**Screening crystals that contain silicon for a chosen value of density**

The question is which of 10 crystals that contain silicon has a density of 4.765 g/cm³ to within 0.050 g/cm³. The density is obtained candidate by candidate from GFN1-xTB calculations in tblite 0.8.0. The mean atomic mass is already known for every candidate and is listed below:

```
candidate,mean atomic mass (u)
NbSi4C5 (I-4m2),27
Si12SnPbC2 (R3m),43
Si4Ge4SnC (Imm2),53
ZrSi6C7 (I-4m2),25
Si3Ge3SnC (P3m1),54
ZrSi4GeN8 (Pm),28
Si4GeSn (P3m1),51
Si2Ge3Sn (Pmn2_1),65
Si7SnC8 (R3m),26
Si4Ge7Sn5 (P3m1),76
```

Since earlier results for crystals that contain silicon show that a higher mean atomic mass mostly comes with a higher density, we choose the next candidate with this in mind. Beginning with NbSi4C5, we find a density of 3.728 g/cm³. As this falls short, the next choice is Si2Ge3Sn, whose mean atomic mass of 65 u is higher, and its result is 4.433 g/cm³. The result is too low, so we pick Si4Ge7Sn5, which has a higher mean atomic mass of 76 u. Its calculation gives 4.828 g/cm³. After three runs, the search stops without finding the crystal it was meant to find. The rule behind the search and the values obtained so far place the wanted mean atomic mass between 65 u and 76 u, but no remaining candidate has a mean atomic mass in that range. Of the crystals computed, Si4Ge7Sn5 came closest, with 4.828 g/cm³.